At which share of O replaced by N does the lattice parameter b of TiGe3O8 (C2/m) reach 5.884 Å, within 0.002 Å? Calculations with PET-OMat-S in UPET 0.3.1 answer this. Keep in mind that the crystal can be computed at 0, 4.17, 6.25 and 12.5 % only.

The search begins with a run at 4.17 %, which gives 5.877 Å. The first result falls short of the target. A second point is needed to see the direction, so we calculate at 12.5 % and get 5.906 Å.

From a straight line through the two latest points, the target should be near 6.2 %. At 6.25 %, the nearest possible setting, we get 5.885 Å. This meets the target of 5.884 Å within the tolerance, and the search ends.

For reference, all runs from this solution are collected here in the order they were carried out.

| share replaced (%) | b (Å) |
|---|---|
| 4.17 | 5.877 |
| 12.5 | 5.906 |
| 6.25 | 5.885 |